Selection of a crystal with a given mean nearest-neighbour distance from a set of crystals that contain tungsten

Which of 13 crystals that contain tungsten has a mean nearest-neighbour distance of 2.590 Å, to within 0.030 Å, is determined by calculating one candidate after another with optB88-vdW in SIESTA.

Known values of the mean atomic mass are collected for every candidate in the table below.

```
candidate   structure  mean atomic mass (u)
TcWO6          P4/mmm                  47.1
Li2WO4         spinel                  37.4
WMo         CsCl type                 139.9
WMoSe4          P-6m2                  99.3
Ta3Nb3W2         Pmmm                 148.7
W2Mo2Te7Se         Pm                 127.6
Ta2NbW3C5          P1                  96.9
Ti2TaAl2W3         C2                 110.3
Ta3WC4          Pm-3m                  96.8
TaNb2Al2W3         C2                 121.5
W2MoO9          P-3m1                  50.6
WSnO5            I4mm                  54.6
Ta5WC6           C2/m                  96.7
```

The choice of the next candidate was guided by earlier results for crystals that contain tungsten, according to which the mean nearest-neighbour distance mostly rises with the mean atomic mass.

Starting with WSnO5, a value of 1.874 Å is obtained. This result is too low, so a crystal with a higher mean atomic mass is taken next: W2Mo2Te7Se, with a mean atomic mass of 127.6 u. It gives 2.745 Å. From a linear estimate, a mean atomic mass of about 114.6 u is expected to give the target. The calculation is therefore performed for Ti2TaAl2W3 (110.3 u), the closest remaining candidate, giving 2.587 Å. As this value lies within the tolerance of the target, the search among the crystals was concluded with this candidate.